We look for a crystal among 13 crystals that contain boron with a minimum direct gap of 0.8 eV. A result within 0.1 eV counts. Each candidate is calculated on its own with HSE06 in VASP. The crystal structures were relaxed with LDA before these calculations. The mean atomic mass of each candidate is already known. It is listed below.

| candidate | mean atomic mass (u) |
|---|---|
| B3SbAsP (Imm2) | 43.35 |
| AlB3As2P2 (R3m) | 33.90 |
| In3BN4 (Cm) | 51.41 |
| LiBSe2 (P3m1) | 43.92 |
| AlBAs2 (R3m) | 46.91 |
| Al3BSb4 (P-4m2) | 72.35 |
| B4C (R-3m) | 11.05 |
| NaBSe2 (P3m1) | 47.94 |
| Al3BN4 (P-43m) | 18.47 |
| LiBS2 (P3m1) | 20.47 |
| B2SbAs (R3m) | 54.58 |
| Al3BAs4 (R3m) | 48.93 |
| AlB3P4 (P-43m) | 22.91 |

Earlier results for crystals that contain boron show a trend. Those with a higher mean atomic mass mostly have a smaller minimum direct gap. I used this to choose the next candidate. The first candidate is Al3BAs4. Its minimum direct gap comes out as 1.1 eV. This is too high. So we pick a crystal with a higher mean atomic mass: B2SbAs, with 54.58 u. It gives 2.4 eV. For B2SbAs, the result went the wrong way. The rule of thumb does not hold here. The mean atomic mass alone does not decide the result. The search goes on. Since the result is too high, we look for a higher mean atomic mass. Al3BSb4 has 72.35 u. Its result is 0.8 eV. This result is within the tolerance, so the search is over. This is the crystal we wanted.